At which biaxial strain in the (0001) plane does the mean nearest-neighbour distance of TiMoN2 (P-6) come to 2.0580 Å, to within 0.0030 Å? This question is addressed through PBEsol calculations carried out in VASP. Calculations can be carried out only at the following settings: 0, +1.5, +3 and +4.5 %.

The initial run was made at 0 % and produced 2.0069 Å. The value obtained so far is too low. Since stretching a crystal usually moves its atoms apart, the next run was made at +1.5 %, which gives 2.0235 Å. A straight line through the last two runs reaches the target at about +4.6 %. The nearest available setting is +4.5 %, which gave 2.0583 Å. The tolerance is met, and the search is accordingly closed.